Here the goal is a volume per atom of 9.49 Å³ for YAl3Ga2N6 (P3m1), within 0.03 Å³, and the setting to vary is biaxial strain in the (0001) plane. All runs use PET-OMat-S in UPET 0.3.1. The available runs are at -3.6, -2.4, -1.2 and 0 %, and computing at any other setting was not possible.

Starting at 0 %, the result is 9.89 Å³. So far the result is too high, and stretching a crystal usually gives it more volume. That points to -1.2 %, and running it gave 9.69 Å³. A straight line through the last two runs reaches the target at about -2.4 %. The nearest available setting is -2.4 %, which gives 9.50 Å³. That is within tolerance of the target, so the search stops here.